A band gap of 1.64 eV, within 0.01 eV, is targeted for GaN (wurtzite) by varying the biaxial strain in the (0001) plane. All runs were made in VASP 6.6.1 with PBE+D3(BJ). The structures used were not relaxed with the present method but had been relaxed earlier with PBE. Only a fixed set of settings can be used for the runs, namely -1.5, -0.75, 0, +0.75 and +1.5 %.

At 0 %, a value of 1.72 eV is obtained. As the result is too high and the direction is not yet clear from one point, -0.75 % was tried as well. This gives 1.75 eV. From a straight line through the two most recent results, the target should be met near +2.00 %. The run was made at +1.5 %, the nearest possible setting, giving 1.54 eV. The linear estimate based on the last two points is about +0.43 %. Since +0.75 % is the nearest setting that can be used, it was run next and yields 1.65 eV. With this, the tolerance is satisfied and the search was stopped.